# Finding a wanted band gap among crystals that contain oxygen

The aim is to find which of 15 crystals that contain oxygen has a band gap of 2.42 eV, within 0.20 eV. The band gap is calculated with r2SCAN in GPAW, one candidate at a time.

Before the search, the mean atomic mass of all candidates is known. The values are given below.

| candidate | structure | mean atomic mass (u) |
|---|---|---|
| Na4CuO3 | Cc | 25.4 |
| YCrO3 | Pnma | 37.8 |
| Ca6SiSnO2 | P4/mmm | 41.9 |
| Sc2AlInSi4O14 | C2 | 25.8 |
| Cs2CaV4O12 | P4/mmm | 36.9 |
| CdPt3O6 | Cmmm | 79.4 |
| IrRuW2O8 | Cmm2 | 65.7 |
| YSc2InO6 | R3 | 39.0 |
| BaIrO3 | cubic perovskite | 75.5 |
| ScTaSiGeO8 | I-4m2 | 37.9 |
| BaCaTi2O6 | Pmm2 | 36.9 |
| BaCaHf2O6 | Amm2 | 63.0 |
| Si3GeO8 | P2 | 23.7 |
| ZnCd5O6 | P-3m1 | 60.3 |
| Au2O3 | Fdd2 | 88.4 |

For crystals that contain oxygen, earlier results show a general trend: where the mean atomic mass is higher, the band gap is mostly smaller. This trend guides the choice.

The first candidate is YCrO3, whose band gap comes out as 2.10 eV.

The result lies below the target, so the search turns to BaCaTi2O6, whose mean atomic mass of 36.9 u is lower. Its calculated value is 2.38 eV.

That result is within the tolerance, so this is the crystal that was sought.